The aim is to identify the strain along [0001] under uniaxial stress for which SiC (P3m1) exhibits a mean nearest-neighbour distance of 1.883 Å within 0.002 Å. The calculations employ PET-OMat-S as implemented in UPET. The available runs are restricted to settings of -3.6, -2.4, -1.2 and 0 %.

The search starts at 0 % and returns 1.894 Å.

The value obtained so far is too high. Since stretching a crystal usually moves its atoms apart, the next run used -1.2 %, which gave 1.883 Å.

This falls within the tolerance, and the search is accordingly concluded.